Runs with PBE+D3(BJ) in VASP are used to pin down the pressure at which the lattice parameter a of BiClO (P4/nmm) equals 3.8446 Å, to within 0.0040 Å. For reference, the available settings are 0, 2, 4, 6 and 8 GPa, and no others.

A first calculation at 0 GPa comes out at 3.9073 Å.
Current result too high. Physically, pressure usually shortens the lattice parameters. That points towards 4 GPa, which returns 3.8709 Å.
Drawing a straight line through the last two points puts the target near 6.9 GPa. We run the nearest available setting, 6 GPa, and get 3.8521 Å.
The last step went the right way but not far enough, so the next run is at 8 GPa, further on. It gives 3.8338 Å.
No setting hits the target. 6 GPa and 8 GPa are neighbours and 3.8446 Å lies between their results, but neither is within the tolerance. Closest is 6 GPa at 3.8521 Å. A straight line between the two reaches 3.8446 Å at about 6.8 GPa.

The runs above are tabulated here in the sequence they were done.

```
pressure (GPa)	a (Å)
0	3.9073
4	3.8709
6	3.8521
8	3.8338
```